## Adjusting the mean nearest-neighbour distance of WMoTeS3 (P3m1) by biaxial strain in the (0001) plane

At which biaxial strain in the (0001) plane does WMoTeS3 (P3m1) have a mean nearest-neighbour distance of 2.4850 Å, within 0.0020 Å? Calculations with PET-OMat-S+D3(BJ) in UPET provide the answer. It is worth keeping in mind that the runs are limited to a fixed set of settings, namely -3, -1.5, 0, +1.5 and +3 %.

A first calculation at −1.5 % yields 2.4541 Å.

Our current result is too low. We know from physics that stretching a crystal usually moves its atoms apart. This points to +1.5 % as the next setting, and the calculation gives 2.4733 Å.

A straight line through the last two runs reaches the target at about +3.3 %. The nearest setting available is +3 %, which gives 2.4844 Å.

Since this lies within the tolerance, no further runs are needed. In total the search took three runs.